Question: which of 9 crystals that contain arsenic has an elastic constant C33 of 142.0 GPa, within 2.0 GPa? We calculate the elastic constant C33 with MACE-MPA-0 in MACE, one candidate at a time. Earlier calculations give the volume per atom for each candidate, as follows.

```
candidate    structure  volume per atom (Å³)
B2AsPO8            I-4                 11.72
EuAgPdAs2       P4/nmm                 21.10
GaIn2SbAs2       I-4m2                 29.80
GaIn4As5           R3m                 28.60
ZnSnAs2          I-42d                 26.21
Al2Ga6SbAs7       P3m1                 24.32
Al2InAs3          P3m1                 25.20
LiCrAsBr          P3m1                 19.74
Sc2AsS            R-3m                 19.18
```

Earlier results on crystals that contain arsenic link the two properties. Where the volume per atom is larger, the elastic constant C33 is mostly lower, and this guides which candidate to try. GaIn4As5 first. Its elastic constant C33 is 96.9 GPa. Too low, so we go to a smaller volume per atom: Sc2AsS (19.18 Å³), which gives 142.4 GPa. That settles it. This crystal is the one looked for.